## Matching a required density within a set of crystals that contain gadolinium

From 14 crystals that contain gadolinium, a crystal is to be identified whose density is 7.713 g/cm³, within 0.100 g/cm³. The density is obtained one candidate at a time from PBE calculations in the unnamed code. The following table gives the mean atomic mass of all candidates, as known beforehand.

\begin{tabular}{lrr}
\hline
candidate & structure & mean atomic mass (u) \\
\hline
GdPd2P2 & I4/mmm & 86 \\
GdYSb2 & R-3m & 122 \\
NdGdV2O6 & P4/mmm & 50 \\
GdAgHgPt & F-43m & 165 \\
KGdIr2S6 & P4/mmm & 77 \\
GdScSi2 & Amm2 & 65 \\
GdGeSn & I-4m2 & 116 \\
GdNi2Ge2 & I4/mmm & 84 \\
GdYAs2 & R-3m & 99 \\
Gd2O3 & R-3c & 72 \\
GdTaP2Cl2 & R-3m & 79 \\
GdScO3 & Pnma & 50 \\
GdYP2 & R-3m & 77 \\
GdYV2O8 & I-4m2 & 40 \\
\hline
\end{tabular}

Since earlier results for crystals that contain gadolinium show that a higher mean atomic mass mostly accompanies a higher density, this relation serves as a guide in choosing among the candidates. The first candidate is GdPd2P2, whose density comes out as 8.497 g/cm³. To lower the result, the search moves to a lower mean atomic mass: Gd2O3, with 72 u, gives 7.740 g/cm³. The result matches the target of 7.713 g/cm³ within the tolerance, so this crystal is the one looked for, found after two runs.